Among 10 crystals that contain nitrogen, the aim is a density of 7.36 g/cm³ within 0.30 g/cm³. Candidates are calculated one after another with PBE in the unnamed plane-wave code. The mean atomic mass, already known, is listed for each candidate below.

```
candidate     structure  mean atomic mass (u)
YIn2N3            P-3m1                 60.09
ZrTiCrN3           P3m1                 38.85
HfTi2TaNb2N6       Pmm2                 60.42
Hf2MoN3          I4/mmm                 82.49
Sc7InN8            C2/m                 33.85
NbCr2CN2           P3m1                 39.49
Al5P3N2             R3m                 25.58
AlN            P6_3/mmc                 20.49
Si3N4            P6_3/m                 20.04
Sc3InN4            Cmmm                 38.21
```

In earlier results for crystals that contain nitrogen, those with a higher mean atomic mass were mostly the ones with a higher density. This is used to pick the next candidate.

1. For Al5P3N2, the first candidate, the result is 2.58 g/cm³.
2. Too low. Moving to a higher mean atomic mass, the next choice is HfTi2TaNb2N6 (60.42 u), which yields 9.45 g/cm³.
3. With the value above the target, ZrTiCrN3 is tried next for its lower mean atomic mass of 38.85 u. The result is 6.36 g/cm³.
4. From a linear estimate through the last two results, the target lies near a mean atomic mass of 45.83 u. The closest remaining candidate is NbCr2CN2, at 39.49 u, which gives 7.12 g/cm³.

The target of 7.36 g/cm³ is met within the tolerance by this crystal, and no further candidates are needed.